At which strain along [0001] under uniaxial stress does the volume per atom of NbSiC2 (P3m1) reach 12.22 Å³, within 0.01 Å³? Calculations with PBEsol in VASP answer this. Calculations are available only at the following settings: -2.4, -1.2, 0, +1.2 and +2.4 %.

The first run, at -2.4 %, gives 11.94 Å³. The value so far is too low. Since stretching a crystal usually gives it more volume, the next setting should lie on the side this indicates, so we try -1.2 %. It gives 12.00 Å³. From a straight line through the two most recent results, the target lies at about +3.2 %. So the next run is at +2.4 %, the nearest available setting. It gives 12.22 Å³. That is close enough to 12.22 Å³, and the search stops after three runs.

The runs described above are set out in the next table, in the same order in which they were carried out.

| strain (%) | volume per atom (Å³) |
|---|---|
| -2.4 | 11.94 |
| -1.2 | 12.00 |
| 2.4 | 12.22 |